# What biaxial strain in the (0001) plane gives Si6Ge (R3m) the mean nearest-neighbour distance we are after

You wanted to know what biaxial strain in the (0001) plane brings the mean nearest-neighbour distance of Si6Ge (R3m) to 2.376 Å, give or take 0.001 Å. I ran MACE-MPA-0 calculations in MACE 0.3.16 to find out. The set-up only allows runs at -1, 0, +1 and +2 %, so I can't check any intermediate values.

Starting at +2 %, I obtained 2.381 Å. So far the value had come out too high. As stretching a crystal usually moves its atoms apart, the sensible next step was 0 %, and that run gave 2.371 Å.

A straight line through the last two runs reaches the target at about +1.0 %. The nearest available setting is +1 %, which gave 2.376 Å. That falls within the tolerance, so no further runs were needed.